Among 10 crystals that contain gallium, a crystal with a band gap of 5.630 eV within 0.200 eV is sought. The candidates are calculated one after another with HISS+SOC in the unnamed code. The crystal structures had previously been relaxed with HSE06. The table below lists the known mean atomic mass of each candidate.

| candidate | structure | mean atomic mass (u) |
|---|---|---|
| GaInO3 | P6_3/mmc | 46.5 |
| TaGaO4 | P2/c | 52.4 |
| ScGa2InO6 | Imm2 | 39.5 |
| ScGaO3 | P6_3/mmc | 32.5 |
| GaAlAs2 | I-42d | 61.6 |
| ScGa4In3O12 | C2/m | 43.0 |
| GaCdSbSe | R3m | 95.7 |
| NbGaO4 | P2/c | 37.8 |
| Sc3Ga4InO12 | C2/m | 36.0 |
| GaAlSb2 | I-42d | 85.1 |

Earlier results for crystals that contain gallium show that those with a higher mean atomic mass mostly have a smaller band gap. This trend was used to guide the choice of candidates. A value of 5.095 eV is found for the first candidate, ScGa2InO6. The value is too low, and ScGaO3, having a lower mean atomic mass of 32.5 u, is therefore examined. It gives 5.732 eV. The target of 5.630 eV is reached within the tolerance, and the search was completed after two runs with this crystal.